This search looks for the biaxial strain in the (001) plane at which the in-plane stress of Al5GaAs6 (Pmm2) hits 1.558 GPa to within 0.300 GPa, using PBE as implemented in VASP. The setup allows runs at -3, -1.5, +1.5 and +3 % and at nothing in between.

The first run, at -3 %, gives -3.543 GPa. The current result is too low. It helps to recall that more stretching needs more tensile stress. Following that, we moved to -1.5 %, with a result of -1.683 GPa. From the last two runs, a straight line predicts the target at roughly +1.1 %. The nearest setting on offer is +1.5 %. It yields 1.523 GPa. That is within the tolerance, so the search ends here.